# Screening of films that contain magnesium for a target electron affinity

The task is to find, among 14 films that contain magnesium, one whose electron affinity equals 3.290 eV within 0.060 eV. Each candidate is calculated in turn with VASP 6.6.1 at the r2SCAN+rVV10 level. The calculations were performed on structures previously relaxed at the r2SCAN level.

The table below lists the candidates together with their band gap, as obtained in earlier calculations.

| candidate | crystal structure | film | band gap (eV) |
|---|---|---|---|
| MgGeP2(010) | Pna2_1 | 16.3 Å | 1.625 |
| MgCd2C3N6(010) | C2/m | 15.5 Å | 2.568 |
| KMgBi(100) | P4/nmm | 12.2 Å | 0.747 |
| MgSiAs2(110) | I-42d | 8.4 Å | 1.094 |
| MgZn4S5(11-20) | R3m | 5.8 Å | 3.201 |
| MgSiN2(11-20) | R-3m | 4.2 Å | 0.830 |
| Mg4PBr5(10-10) | P-62m | 20.4 Å | 2.687 |
| Mg2SeS(110) | P4/mmm | 10.6 Å | 3.058 |
| MgTe(11-20) | wurtzite | 9.1 Å | 3.296 |
| MgZnO2(11-20) | P3m1 | 9.8 Å | 2.535 |
| MgBeHgS3(11-20) | P3m1 | 5.8 Å | 2.448 |
| MgCdSe2(11-20) | R3m | 10.8 Å | 2.306 |
| MgSiO3(11-20) | R3c | 9.7 Å | 4.310 |
| MgSe(11-20) | – | 8 Å, Se at the surface | 3.474 |

In earlier results for films that contain magnesium, the band gap and the electron affinity mostly change in opposite directions: a larger band gap is accompanied by a smaller electron affinity. The choice of candidates follows this trend.

1. The search is begun with Mg2SeS(110), for which 2.714 eV is obtained.
2. The value falls short of the target. Next, MgCdSe2(11-20) is chosen for its smaller band gap (2.306 eV), and 3.898 eV is obtained.
3. A straight line through the last two results puts the target at a band gap of about 2.692 eV. Of the remaining candidates, Mg4PBr5(10-10) comes nearest (2.687 eV) and gives 2.990 eV.
4. By a straight line through the last two points, the target lies near a band gap of 2.561 eV. MgCd2C3N6(010), with 2.568 eV, comes closest and gives 2.507 eV.
5. Contrary to the rule of thumb, the result for MgCd2C3N6(010) moved away from the target. The band gap is therefore not a sufficient guide, and the search is continued. As the value lies below the target, MgBeHgS3(11-20) is selected, having a smaller band gap of 2.448 eV. It gives 3.607 eV.
6. Too high a value calls for a larger band gap, and MgZnO2(11-20), with 2.535 eV, is calculated next, yielding 3.322 eV.

This is the crystal that was sought, and the search ends after six runs.